Runs with PET-OMat-S+D3(BJ) in UPET 0.3.1 search for the share of In replaced by Al that brings the volume per atom of In2AsP (R3m) to 27.1 Å³, within 0.3 Å³. Runs are possible only at 0, 25, 50, 75 and 100 %.

The first run, at 100 %, gives 21.5 Å³.

Run one took an extreme setting and fell short. Settings on one side are all that is left. Trying 75 % gives 22.7 Å³.

Right direction, too short a step. Moving on to 25 % gives 25.5 Å³.

That step moved toward the target, not far enough. A run at 0 % yields 27.0 Å³.

This lies within the tolerance. Done in four runs.